## Looking for the right minimum direct gap among films with (100) faces

Out of 12 films with (100) faces, which one comes to a minimum direct gap of 5.83 eV, within 0.08 eV? We check the candidates one after another with PBEsol in the unnamed plane-wave code.

From previous calculations, the candidates have these values of mean nearest-neighbour distance:

```json
[
  {"candidate": "GaAg2BS4(100)", "crystal structure": "I-4", "film": "8.2 Å", "mean nearest-neighbour distance (Å)": 2.0873},
  {"candidate": "LiInO2(100)", "crystal structure": "I4_1/amd", "film": "6.5 Å", "mean nearest-neighbour distance (Å)": 2.1172},
  {"candidate": "Al5As2P3(100)", "crystal structure": "Imm2", "film": "3.9 Å", "mean nearest-neighbour distance (Å)": 2.3199},
  {"candidate": "CdSn4Se5(100)", "crystal structure": "I4/m", "film": "9.3 Å", "mean nearest-neighbour distance (Å)": 2.7553},
  {"candidate": "ThAgPO(100)", "crystal structure": "P4/nmm", "film": "4.0 Å", "mean nearest-neighbour distance (Å)": 2.3696},
  {"candidate": "Zn4CdTeSe4(100)", "crystal structure": "Imm2", "film": "8.2 Å", "mean nearest-neighbour distance (Å)": 2.4385},
  {"candidate": "MgZn4O5(100)", "crystal structure": "I-4", "film": "7.2 Å", "mean nearest-neighbour distance (Å)": 1.9113},
  {"candidate": "Mg5Zn10Te9Se6(100)", "crystal structure": "–", "film": "11 Å, Se at the surface", "mean nearest-neighbour distance (Å)": 2.5319},
  {"candidate": "In5Sb2P3(100)", "crystal structure": "Imm2", "film": "6.5 Å", "mean nearest-neighbour distance (Å)": 2.5932},
  {"candidate": "CaZnBiF(100)", "crystal structure": "P4/nmm", "film": "4.2 Å", "mean nearest-neighbour distance (Å)": 2.4076},
  {"candidate": "CaSO4(100)", "crystal structure": "Cmcm", "film": "10.5 Å", "mean nearest-neighbour distance (Å)": 1.6292},
  {"candidate": "MgSb2O6(100)", "crystal structure": "P4_2/mnm", "film": "9.4 Å", "mean nearest-neighbour distance (Å)": 1.9662}
]
```

Among films with (100) faces, a larger mean nearest-neighbour distance has mostly gone together with a smaller minimum direct gap in earlier results. That helps decide which candidate to try.

1. We start with GaAg2BS4(100), which comes out at 1.58 eV.
2. That is too low, so the next pick has a smaller mean nearest-neighbour distance: CaSO4(100), at 1.6292 Å. It gives 5.80 eV.

That settles it: this crystal is the one we were after.